Goal: a net spin moment per atom of 1.594 μB for FeNi (P4/mmm), within 0.004 μB, by varying the pressure. All runs use PBE in GPAW 26.7.0. Runs are possible only at 0, 5, 10 and 20 GPa.

The search starts at 20 GPa with a result of 1.542 μB. The value from the first run, made at an end of the range, is too low. The settings left all lie on one side. The next run uses 5 GPa and yields 1.602 μB. With the target between the results at 5 GPa and 20 GPa, the run at 10 GPa gives 1.583 μB. Between 5 GPa and 10 GPa, two neighbouring settings, the result passes 1.594 μB without either run falling within the tolerance. The best available setting is 5 GPa, with 1.602 μB, and a linear estimate puts the target at about 7.1 GPa.